**The band gap of LiGaO2 (P4/mmm) as a function of strain along [001] under uniaxial stress: work so far**

Using LDA in Elk, we search for the strain along [001] under uniaxial stress that brings the band gap of LiGaO2 (P4/mmm) to 1.139 eV, accepting any result within 0.020 eV. We did not relax the structures with the same method. They had been relaxed with PBE before these calculations. Only the settings -3, -2, -1 and 0 % are available for runs.

The first run, at 0 %, gives 0.679 eV. The first run already used the setting at the end of the range, and its value came out too low. Only settings on one side remain, so the next run used -1 %, which gave 0.864 eV. The last step went the right way but not far enough, so the next run is at -3 %, further on. It gives 1.130 eV. This result is inside the tolerance, so the search is complete.